### Tuning the maximum zone-centre phonon frequency without LO shift of In2AsP (P-4m2) by biaxial strain in the (001) plane

Find the biaxial strain in the (001) plane at which In2AsP (P-4m2) has a maximum zone-centre phonon frequency without LO shift of 293.4 cm⁻¹, within 0.6 cm⁻¹. The runs use PBEsol in GPAW. We may compute the crystal at -1.2, 0, +1.2 and +2.4 % and at no other setting.

A first run at 0 % yields 298.7 cm⁻¹. The value is above the target, but one point gives no direction. A second run at -1.2 % gives 303.2 cm⁻¹. Drawing a straight line through the last two points puts the target near +1.4 %. We run the nearest setting, +1.2 %, and get 293.7 cm⁻¹. This is within the tolerance, and the search stops here, after three runs.

The complete sequence of runs is given in the table that follows.

| strain (%) | max. phonon at Γ, no LO shift (cm⁻¹) |
|---|---|
| 0 | 298.7 |
| -1.2 | 303.2 |
| 1.2 | 293.7 |